## The mean nearest-neighbour distance of CaCdBr4 (single layer) as a function of share of Ca replaced by Sr

This section locates, by PBE calculations in CP2K, the share of Ca replaced by Sr for which the mean nearest-neighbour distance of CaCdBr4 (single layer) equals 2.849 Å within 0.001 Å. Calculations are available only at 0, 25, 50, 75 and 100 %.

We begin at 50 %, which gives 2.864 Å. The value is too high. One run cannot indicate the direction, so we add a second run at 25 %, which gives 2.855 Å.

A straight line through the last two runs reaches the target at about 8 %. The nearest available setting, 0 %, gives 2.849 Å. The result meets the target of 2.849 Å within the tolerance, ending the search after three runs.